### Which biaxial strain in the (001) plane gives FeNiB2 (Imma) the desired mean nearest-neighbour distance

Target: a mean nearest-neighbour distance of 1.940 Å for FeNiB2 (Imma), within 0.001 Å. Setting: biaxial strain in the (001) plane. Method: SevenNet-l3i5 in SevenNet. Calculations are available only at 0, +1.5, +3 and +4.5 %.

The search begins at 0 %, with a result of 1.952 Å. The search began at an end of the available settings. That result exceeds the target. The next candidate is +1.5 %, on the only side left. It yields 1.948 Å.

A straight line through the last two runs reaches the target at about +4.5 %. The nearest available setting is +4.5 %. It gives 1.940 Å. The tolerance is met, and the search ends here.